## Identifying a crystal of suitable band gap among crystals that contain aluminium

This section searches 9 crystals that contain aluminium for a band gap of 0.859 eV, with a tolerance of 0.100 eV. Each candidate is calculated in turn with HSE06@PBE using GPAW. The geometries had been optimized with PBEsol prior to the calculations reported here.

Each candidate's mean atomic mass is known in advance and appears in the following table.

| candidate | structure | mean atomic mass (u) |
|---|---|---|
| Al2GaIn3N6 | P31m | 46 |
| Al2GaSbP2 | P3m1 | 51 |
| Al2In2SbAsP2 | Pm | 68 |
| Ca2TaAlO6 | P4/mmm | 38 |
| AlGaInSb2As | C2 | 88 |
| GaAlN2 | R-3m | 31 |
| AlB2N3 | P3m1 | 15 |
| Al3Ga2As5 | C2 | 60 |
| Al3InN4 | Cm | 31 |

Among crystals that contain aluminium, a higher mean atomic mass mostly goes with a smaller value of band gap, according to earlier results. The search makes use of this.

The first candidate is Al3InN4, with a band gap of 3.483 eV. This result is too high, so the next candidate has a higher mean atomic mass: Al2In2SbAsP2, with 68 u. It gives 1.045 eV. To bring the value down, the next candidate is AlGaInSb2As, with a higher mean atomic mass of 88 u. Its result is 0.844 eV. The crystal therefore meets the requirement, and no further candidate is examined.